The aim is to find, among 13 crystals that contain calcium, a crystal whose entropy at 298 K is 38 J/(K·mol of atoms), to within 1 J/(K·mol of atoms). Candidates are calculated one after the other using PET-OMAD-S in UPET.

From earlier calculations, the candidates have the following values of volume per atom.

<table>
<tr><th>candidate</th><th>volume per atom (Å³)</th></tr>
<tr><td>CaMg2Bi2 (P-3m1)</td><td>29.450</td></tr>
<tr><td>CaPb3Se4 (Pm-3m)</td><td>27.801</td></tr>
<tr><td>CaRu2Ge2 (I4/mmm)</td><td>17.679</td></tr>
<tr><td>CaPd2 (cubic Laves)</td><td>18.335</td></tr>
<tr><td>SrCa3Br2N2 (Pm)</td><td>20.808</td></tr>
<tr><td>SrCaPd4P4 (Cmmm)</td><td>16.723</td></tr>
<tr><td>CaMg2N2 (P-3m1)</td><td>13.041</td></tr>
<tr><td>CaTl (CsCl type)</td><td>28.001</td></tr>
<tr><td>CaCu2Si2 (I4/mmm)</td><td>15.708</td></tr>
<tr><td>CaCrO4 (I4_1/amd)</td><td>13.477</td></tr>
<tr><td>Ca2Si (Pnma)</td><td>26.515</td></tr>
<tr><td>SrCa3Se4 (Pm-3m)</td><td>26.476</td></tr>
<tr><td>CaNi2Si2 (I4/mmm)</td><td>14.889</td></tr>
</table>

The choice here is guided by earlier results for crystals that contain calcium, where a larger volume per atom has mostly come with a higher entropy at 298 K.

The first crystal calculated is CaCrO4. Its entropy at 298 K is 20 J/(K·mol of atoms).

That is too low, so the next candidate has a larger volume per atom: SrCa3Se4, with 26.476 Å³. It gives 37 J/(K·mol of atoms).

This crystal is within the tolerance, and the search is complete.